It is to be determined which of 12 crystals that contain zirconium reaches a maximum zone-centre phonon frequency without LO shift of 466.1 cm⁻¹, with a tolerance of 10.0 cm⁻¹. The calculations are run one candidate at a time in UPET, with PET-OMat-S. From earlier calculations, the following values of volume per atom are available for the candidates:

| candidate | structure | volume per atom (Å³) |
|---|---|---|
| ZrTiSiGe | Pmmm | 17.20 |
| ZrCo3Si4 | Pmm2 | 12.99 |
| Zr5VC4 | P-3m1 | 15.03 |
| Zr2InSe3 | P-3m1 | 24.69 |
| ZrTa3Si4 | Pmmm | 16.43 |
| ZrV2 | cubic Laves | 16.53 |
| ZrHfTi2Si4 | Pmmm | 16.42 |
| ZrTi2VSi4 | Cmmm | 15.20 |
| Zr3Te2S | R32 | 22.30 |
| ZrMoTe8 | P422 | 30.52 |
| ZrHfTa2Si4 | Pm | 16.35 |
| ZrRuBi | P-62m | 20.47 |

Previous calculations on crystals that contain zirconium mostly show a lower maximum zone-centre phonon frequency without LO shift for those with a larger volume per atom. The search was guided accordingly. ZrTi2VSi4 is calculated first, and its maximum zone-centre phonon frequency without LO shift comes out as 386.8 cm⁻¹. Too low a value is found, so the search moves to a smaller volume per atom. For ZrCo3Si4, with 12.99 Å³, 465.8 cm⁻¹ is obtained. The search is complete at this point. The crystal sought is this one, found after two runs.